Search for a prescribed change in volume per atom among point defects in crystals that contain arsenic

Which of 15 point defects in crystals that contain arsenic has a change in volume per atom of 3.511 %, within 0.200 %? We calculate the change in volume per atom one candidate at a time with LDA in Quantum ESPRESSO 7.5. The distance to the site's neighbours of each candidate is known from earlier calculations, as listed below.

```
candidate   crystal structure                                           defect  mean distance to neighbours (Å)
Al2In2As3P                 Pm                                           25% Pb                           2.7452
Ga5As4P                   I-4                       In-doped, cell of 30 atoms                           2.5669
Ga6AsP2N3                P31m                                         16.7% Zn                           2.1272
Ga2SbAs                 P-4m2  25% Sn, +2.4% biaxial strain in the (001) plane                           2.5795
Ga5As3P2                I-4m2                       Si-doped, cell of 30 atoms                           2.3663
GaAl3As4                  R3m                       Cd-doped, cell of 32 atoms                           2.5554
Ga6As5P                  P3m1                       Hg-doped, cell of 36 atoms                           2.5215
Al3Ga3As5P               P3m1                       Te-doped, cell of 48 atoms                           2.6470
AlGa2AsP2                P3m1                       Pb-doped, cell of 24 atoms                           2.6520
In3As2N                  P3m1                                           25% Ge                           2.6042
AlIn3As3P                 R3m                                         16.7% Mg                           2.5797
GaIn5As3N3               P31m                       Sb-doped, cell of 36 atoms                           2.6787
InAs              zinc blende                       Al-doped, cell of 32 atoms                           2.4638
Al4Ga2As5P               P3m1                       Ge-doped, cell of 36 atoms                           2.4110
In6SbAs2P3               P31m                                         16.7% Pb                           2.7555
```

For point defects in crystals that contain arsenic, earlier results link a larger distance to the site's neighbours mostly to a larger change in volume per atom. This guides the selection.

We start with Te-doped Al3Ga3As5P, whose change in volume per atom comes out as 1.375 %.

The result falls short of the target. Next is In6SbAs2P3 with 16.7% Pb, with a larger distance to the site's neighbours of 2.7555 Å, which yields 3.504 %.

With this result, the crystal matching 3.511 % is found.